Our aim is a crystal with a maximum zone-centre phonon frequency without LO shift of 374 cm⁻¹, within 20 cm⁻¹, among 13 crystals of space group Immm. We calculate candidates one after the other with MACE-MPA-0 in MACE.

The following table collects the bulk modulus of the candidates from earlier calculations.

| candidate | bulk modulus (GPa) |
|---|---|
| Hf2TiO6 | 245.9 |
| MnFeNi5Pd | 193.3 |
| K2MgO2 | 33.4 |
| NbCr2N3 | 229.3 |
| Zr2Hf3CN4 | 277.9 |
| LuSc2N3 | 192.8 |
| Ti5C2N3 | 280.5 |
| Nb2NiSi2 | 217.2 |
| Ta2NbC3 | 368.5 |
| ReB4 | 295.2 |
| Co4NiSi10 | 192.1 |
| Co4Pd | 181.6 |
| HfV3O8 | 217.4 |

Earlier results for crystals of space group Immm show that those with a higher bulk modulus mostly have a higher maximum zone-centre phonon frequency without LO shift, and this guides the choice.

The first candidate is Co4Pd, and its maximum zone-centre phonon frequency without LO shift comes out at 229 cm⁻¹. The last value lies below the target, so the next candidate needs a higher bulk modulus. We choose Hf2TiO6 (245.9 GPa), which gives 655 cm⁻¹. A linear estimate from the last two results suggests a bulk modulus of roughly 203.5 GPa. The closest remaining candidate is MnFeNi5Pd, with 193.3 GPa, whose calculation yielded 293 cm⁻¹. By linear estimate from the last two results, the target lies near a bulk modulus of 205.1 GPa. The closest remaining candidate, Nb2NiSi2 at 217.2 GPa, gives 392 cm⁻¹. The search ends with Nb2NiSi2, which gives 392 cm⁻¹ and meets the target.